Goal: find the pressure at which the maximum atomic spin moment of SrRuO3 (cubic perovskite) is 0.525 μB, give or take 0.010 μB. The calculations are done with PBEsol in Quantum ESPRESSO 7.5. Only a fixed set of settings is available for runs, namely 0, 2.5, 5 and 7.5 GPa.

At 2.5 GPa, the first calculation gives 0.734 μB. That is too high, and from one run we cannot tell which way to go, so the second run is at 5 GPa. It gives 0.617 μB.

A linear estimate from the last two runs gives about 7.0 GPa. The nearest setting we can use is 7.5 GPa, and it gives 0.530 μB. With that, the result is inside the tolerance and no further runs are needed.